The goal is the share of Cu replaced by Ni that brings the density of ZnCu (P4/mmm) to 8.811 g/cm³, with a tolerance of 0.010 g/cm³. The runs use PBEsol in VASP 6.6.1. Our setup supports runs at 0, 25, 50, 75 and 100 % only.

We start at 100 % and obtain 8.946 g/cm³. An extreme setting gives the first value, and that value is too high. The search therefore continues on the one remaining side with 75 %, which returns 8.887 g/cm³. From a linear estimate on the last two points, the target lies at about 43 %. The run at the nearest setting, 50 %, gives 8.809 g/cm³. The target of 8.811 g/cm³ is met within the tolerance, so no further run is needed.